We searched 13 crystals of space group P-3m1 for a volume per atom of 12.91 Å³ within 0.80 Å³, running PBE in VASP on one candidate at a time.

The mean atomic mass was already known for each candidate and is listed below.

```json
[
  {"candidate": "MgSi2N2", "mean atomic mass (u)": 21.7},
  {"candidate": "Li3B2H", "mean atomic mass (u)": 7.2},
  {"candidate": "Ag2PdS2", "mean atomic mass (u)": 77.3},
  {"candidate": "KI", "mean atomic mass (u)": 83.0},
  {"candidate": "Na3S2", "mean atomic mass (u)": 26.6},
  {"candidate": "BeGe", "mean atomic mass (u)": 40.8},
  {"candidate": "Na2CdS2", "mean atomic mass (u)": 44.5},
  {"candidate": "Ta2SiO2", "mean atomic mass (u)": 84.4},
  {"candidate": "Si4N", "mean atomic mass (u)": 25.3},
  {"candidate": "Si4Se", "mean atomic mass (u)": 38.3},
  {"candidate": "Au3Br2", "mean atomic mass (u)": 150.1},
  {"candidate": "BSi2N", "mean atomic mass (u)": 20.2},
  {"candidate": "Mg4CdS3", "mean atomic mass (u)": 38.2}
]
```

Earlier results for crystals of space group P-3m1 showed that those with a higher mean atomic mass mostly had a larger volume per atom, and this guided the choice. The search began with Au3Br2, at 23.22 Å³. The value exceeded the target, so we moved to a lower mean atomic mass and took Ta2SiO2 (84.4 u), which gave 12.78 Å³. This crystal was the one sought, which ended the search.